This section searches 10 crystals of the NiAs type for one whose volume per atom equals 21.1 Å³, allowing a deviation of 0.2 Å³. Each candidate is calculated separately in UPET with PET-OMat-S.

The table below gives the mean atomic mass of the candidates, known before the search begins.

```
candidate	mean atomic mass (u)
YS	60.5
PtPb	201.1
MnTe	91.3
TiSn	83.3
SnSe	98.8
NiO	37.3
ScS	38.5
CdSe	95.7
ZrAs	83.1
AlAs	51.0
```

Among crystals of the NiAs type, a higher mean atomic mass has generally been found to accompany a larger volume per atom in earlier results. The selection of candidates is guided accordingly.

Starting with PtPb, the calculated volume per atom is 23.2 Å³. Since the result exceeds the target, the next candidate is chosen with a lower mean atomic mass. This is SnSe, with a mean atomic mass of 98.8 u, and its calculation yields 28.3 Å³. Against the expected tendency, SnSe takes the value further from the target. Evidently, the mean atomic mass does not determine the outcome on its own. Since the result exceeds the target, the next candidate is chosen with a lower mean atomic mass. This is NiO, with a mean atomic mass of 37.3 u, and its calculation yields 9.5 Å³. A straight line through the last two results places the target at a mean atomic mass of about 75.2 u. Of the remaining candidates, ZrAs comes nearest, with 83.1 u, and it gives 21.0 Å³. As this value is within the tolerance of the target, the search is concluded, and this crystal is the one sought.